This section seeks the biaxial strain in the (0001) plane that brings the mean nearest-neighbour distance of Sn3Te2Se (P-3m1) to 3.0537 Å within 0.0020 Å, using a series of PBEsol calculations in the unnamed plane-wave code. The set of settings at which calculations were possible is limited to -1.2, 0, +1.2 and +2.4 %.

At 0 %, the initial run yields 3.0638 Å.

Given that the present result is too high, and given that stretching a crystal usually moves its atoms apart, the appropriate next setting is -1.2 %. It gives 3.0525 Å. With this result inside the tolerance, the search is complete after two runs.